Adjusting biaxial strain in the (010) plane to reach a chosen mean nearest-neighbour distance in Ti5Nb (Pmmm)

The mean nearest-neighbour distance of Ti5Nb (Pmmm) should come to 2.8764 Å (tolerance 0.0020 Å). The biaxial strain in the (010) plane is varied, and each setting is calculated with optB88-vdW in SIESTA 5.4.2. Runs can be done only at -2.4, -1.2, 0, +1.2 and +2.4 %.

Beginning with 0 %, the value comes out at 2.8536 Å. Since the value is too low and the trend is unknown, a test run follows at −2.4 %: 2.8754 Å. Close enough to 2.8764 Å. Stopped after two runs.